This study identifies, by calculation, the biaxial strain in the (110) plane required for the minimum direct gap of GeO2 (Fd-3m) to equal 1.70 eV within 0.03 eV. All runs use AM05 as implemented in SIESTA. The settings considered here are limited to -2, -1, 0, +1 and +2 %.

The search begins at 0 %, where the value is 2.12 eV.

As the result lies above the target and the direction of change is not yet known, a second calculation is carried out at +2 %. It gives 1.70 eV.

The result agrees with 1.70 eV to within the tolerance, so the search ends here, after two runs in total.